Of 10 crystals that contain oxygen, the aim was to identify one with a mean nearest-neighbour distance of 2.0560 Å, to within 0.0200 Å. The mean nearest-neighbour distance was obtained with MACE-MPA-0 in MACE 0.3.16, candidate by candidate. The mean atomic mass of each candidate was already known and is listed in the following table.

| candidate | structure | mean atomic mass (u) |
|---|---|---|
| Sr2ZrHfO6 | P4mm | 54.1 |
| Ba2SnO4 | Pbam | 65.3 |
| NbCrO4 | Cmmm | 34.8 |
| Ba3ZnP2O | P4/mmm | 79.3 |
| La2LuYO6 | P3m1 | 63.8 |
| Mg2HfTiO6 | Pmm2 | 37.1 |
| Ca2SiO4 | P-3m1 | 24.6 |
| BaNiO2 | Cmcm | 57.0 |
| RbKTa2O6 | Amm2 | 58.2 |
| Ba3GeO4 | Pm-3m | 68.6 |

Previous results for crystals that contain oxygen indicated that the mean atomic mass and the mean nearest-neighbour distance mostly rose together, with a higher mean atomic mass usually meaning a larger mean nearest-neighbour distance. This informed the selection.

Starting with Ba2SnO4, the mean nearest-neighbour distance was found to be 2.2889 Å. Since the result was too high, the next candidate was chosen with a lower mean atomic mass. This was Sr2ZrHfO6 (54.1 u), which gave 2.1957 Å. Based on a linear estimate from the last two results, the target corresponded to a mean atomic mass of about 37.3 u. Next came Mg2HfTiO6, the nearest remaining candidate (37.1 u), which gave 1.9323 Å. The search ended without a match. Based on the results and the rule that guided the search, the wanted crystal should have had a mean atomic mass between 37.1 u and 54.1 u, but none of the untried candidates fell in that range. The closest result was that of Mg2HfTiO6, at 1.9323 Å.